## Matching a required effective electron mass among crystals of space group P4/mmm

The task is to find, among 13 crystals of space group P4/mmm, one with an effective electron mass of 0.26 mₑ within 0.02 mₑ. Candidates are calculated one by one with r2SCAN in VASP 6.6.1. The table gives the band gap of the candidates, known from earlier calculations.

```
candidate   band gap (eV)
Mg2ZrTiO6             1.3
LaYIn2O6              2.1
CsCd4P3               0.8
CsGeIBr2              0.6
MgCdS2                0.7
RbHf2GaO6             2.2
ZrAl2PbO6             2.1
Ba2SrHf3O9            4.2
NaAgSe                0.4
BaSrZrHfO6            3.9
CsPbI2Br              1.7
CsRbPb2Br6            2.0
Cs2IBr                4.4
```

Earlier results for crystals of space group P4/mmm show that those with a larger band gap mostly have a larger effective electron mass. This guides the choice among the candidates.

The calculation for NaAgSe comes first and yields 0.11 mₑ.

To raise the result, a crystal with a larger band gap is taken: Mg2ZrTiO6 (1.3 eV). Its result is 0.32 mₑ.

By a linear estimate, the target lies at a band gap of about 1.0 eV. The next candidate is CsCd4P3, nearest at 0.8 eV, with a result of 0.26 mₑ.

Its result meets the target of 0.26 mₑ within the tolerance, and the search among the crystals ends.